Searching crystals of four elements for a target elastic constant C33

Out of 9 crystals of four elements, we want one whose elastic constant C33 comes to 254 GPa, with a tolerance of 9 GPa. The elastic constant C33 is computed with PBE in the unnamed plane-wave code, one candidate after another.

Earlier calculations give the mean nearest-neighbour distance for each of the candidates, as listed below.

| candidate | structure | mean nearest-neighbour distance (Å) |
|---|---|---|
| MgBe3Te2S2 | R3m | 2.3082 |
| Li2TaAsO6 | R-3 | 1.8936 |
| CdSn2Te2Se | P3m1 | 3.0533 |
| In3BAs2P2 | R3m | 2.3847 |
| Zn2CdHgS4 | P3m1 | 2.4147 |
| CaAg2IN | P4/mmm | 2.5067 |
| AlGaCu2O4 | P-3m1 | 1.8979 |
| CdHg2Te2Se | P3m1 | 2.7911 |
| Sr3MgNb2O9 | P-3m1 | 2.1448 |

Among crystals of four elements, a larger mean nearest-neighbour distance mostly goes with a lower elastic constant C33, according to earlier results. That helps us decide which candidate to try.

Our first candidate, CdSn2Te2Se, gives an elastic constant C33 of 52 GPa. Since the result is too low, the next candidate should have a smaller mean nearest-neighbour distance. We take Zn2CdHgS4 (2.4147 Å) and get 114 GPa. Too low. We pick Sr3MgNb2O9, whose mean nearest-neighbour distance is smaller at 2.1448 Å, and obtain 248 GPa. This is the one we were looking for, found after three runs.